Tuning the volume per atom of K2CuBiBr6 (Fm-3m) through the pressure

The question addressed by these RPBE calculations in SIESTA 5.4.2 is at which pressure the volume per atom of K2CuBiBr6 (Fm-3m) equals 32.60 Å³, within a tolerance of 0.20 Å³. Runs can be performed at 0, 1, 2 and 4 GPa, and at no settings in between.

At 0 GPa, the first calculation gives a value of 34.91 Å³. At this point the result is too high. It is known that pressure lowers the volume per atom. This points the search toward 1 GPa, where the value is 33.69 Å³. A straight line through the last two runs reaches the target at about 1.9 GPa. The nearest available setting is 2 GPa, which gives 32.64 Å³. Since this falls within the tolerance, the search is finished.